Dependence of the band gap of MgSnO2 (P4mm) on pressure

Calculations with PBE+D3(BJ) in ABINIT serve to find the pressure that brings the band gap of MgSnO2 (P4mm) to 0.70 eV, to within 0.05 eV. Calculations are available only at 0, 2, 4, 6 and 8 GPa, so the answer must be chosen from these settings.

At 0 GPa, the starting point, the result is 1.50 eV. A value above the target at the extreme first setting leaves only the settings on one side. Of these, 4 GPa comes next and yields 0.90 eV.

A straight line through the last two runs reaches the target near 5.3 GPa. The nearest available setting, 6 GPa, gives 0.68 eV. This agrees with the target of 0.70 eV within the tolerance, so the search ends after three runs.